The biaxial strain in the (001) plane at which TiAl2 (Cmmm) reaches the wanted density

Our aim was to tune the biaxial strain in the (001) plane until the density of TiAl2 (Cmmm) came within 0.009 g/cm³ of 3.708 g/cm³. All runs were done in the unnamed code with r2SCAN. Only the settings -3.6, -2.4, -1.2 and 0 % were possible for the runs.

The run at -3.6 % comes out at 3.764 g/cm³. Our current value is too high. From physics we expect that stretching a crystal usually lowers its density. Following that, we chose -1.2 %, and it gave 3.644 g/cm³. A straight line through the last two runs reaches the target at about -2.5 %. The nearest setting we can use is -2.4 %, and it gives 3.703 g/cm³. That lies within the tolerance of the target, so no more runs are needed.